Exercise: setting the density of MoN (P6_3/mmc) by changing the biaxial strain in the (0001) plane

At which biaxial strain in the (0001) plane does the density of MoN (P6_3/mmc) reach 9.60 g/cm³, within 0.02 g/cm³? We answer this with LDA calculations in the unnamed code. The available runs cover -1, 0, +1 and +2 %, and no other settings.

We start at 0 % and get 9.46 g/cm³.

So far the value is too low. Since stretching a crystal usually lowers its density, the next run uses -1 %, which gives 9.60 g/cm³. This is within the tolerance, so the search ends here.